**Screening crystals of space group P-3m1 by Fermi velocity**

The aim is to find, among 11 crystals of space group P-3m1, one whose Fermi velocity is 3.891 ×10⁵ m/s within 0.200 ×10⁵ m/s. Candidates are done one at a time, with LDA (VWN) in FLEUR. The geometries come from an earlier relaxation with PBE. The mean atomic mass of each candidate is already known:

```
candidate  mean atomic mass (u)
ZrTiN2                       42
ZrMoN2                       54
TaW2                        183
ZrAlN2                       37
ZrWN2                        76
TiMoN2                       43
ZrRuN2                       55
W2Mo                        155
RuW2                        156
CuAuSn2                     124
WMoN2                        77
```

The candidates are crystals of space group P-3m1. In earlier results for such crystals, a higher mean atomic mass mostly went with a higher Fermi velocity. This rule guides the search.

The search starts with ZrMoN2, whose Fermi velocity is 3.488 ×10⁵ m/s.

That is too low. The next candidate has a higher mean atomic mass. It is ZrRuN2, at 55 u, and it gives 2.205 ×10⁵ m/s.

The result for ZrRuN2 moved away from the target, against the rule of thumb. So the mean atomic mass is not all that counts. The search goes on. We need a higher result, which points to a higher mean atomic mass. WMoN2, with 77 u, gives 7.215 ×10⁵ m/s.

Joining the last two results with a straight line gives a target mean atomic mass of about 62 u. Next is ZrWN2, the closest left at 76 u. It gives 3.783 ×10⁵ m/s.

This crystal matches the target. The search ends after four runs.